At which biaxial strain in the (100) plane does the volume per atom of AuRuGe2 (Pmn2_1) reach 16.329 Å³, within 0.020 Å³? We answer this with PET-MAD-S 1.6 calculations in UPET 0.3.1. Calculations can be done at -2, -1, 0, +1 and +2 % only, which sets the resolution of the answer.

The first run, at 0 %, gives 16.456 Å³. So far the result is too high. It is known that stretching a crystal usually gives it more volume. This points to −2 % as the next setting, which yields 16.220 Å³. Drawing a straight line through the last two points gives about −1.1 %. The nearest setting we can use, −1 %, yields 16.339 Å³. This is within the tolerance, so the search stops here.